For TiWO4 (Cmmm), we look for the thickness of a film with (010) faces that brings the mean nearest-neighbour distance to 1.9432 Å, allowing a tolerance of 0.0010 Å. Each run is an optB88-vdW calculation in CP2K. Keep in mind that runs are possible at 3.4, 6.9, 10.3 and 13.7 Å and at no other settings.

We begin at 3.4 Å, which gives 1.9323 Å. Since the first run sat at an extreme setting and gave too low a value, only one direction is left to search. The next run used 6.9 Å. It gave 1.9370 Å. The direction was right, but the target is not yet reached. Going on to 13.7 Å, we obtain 1.9526 Å. The results at 6.9 Å and 13.7 Å bracket the target. A run at 10.3 Å, in between, gives 1.9430 Å. Since this falls within the tolerance, the search ends after four runs.